Finding the biaxial strain in the (001) plane that gives LuYSi2O7 (C2) a target volume per atom

We want the volume per atom of LuYSi2O7 (C2) to come to 13.318 Å³, give or take 0.020 Å³, and we look for the biaxial strain in the (001) plane that does this. Each run is a PBE calculation in VASP 6.6.1. Our choice is restricted to -1.6, -0.8, 0, +0.8 and +1.6 %, because these are the only settings at which a run can be done.

At 0 %, the starting point, the result is 13.129 Å³.

At this point the value is too low. Recall that stretching a crystal usually gives it more volume. Following this, we move to +1.6 %, which gives 13.315 Å³. This is close enough to 13.318 Å³, so the search is complete after two runs.